The aim was a uniaxial stress of -2.2 GPa for ZrO2 (Pca2_1), within 0.5 GPa, by adjusting the strain along [001] under uniaxial stress. All runs were r2SCAN+rVV10 calculations in VASP 6.6.1. The calculations can only be run at -1.6, -0.8, +0.8 and +1.6 %.

The first run, at +1.6 %, gave 5.2 GPa. So far the value had come out too high. As more stretching needs more tensile stress, the sensible next step was -0.8 %, and that run gave -2.5 GPa. That falls within the tolerance, so no further runs were needed.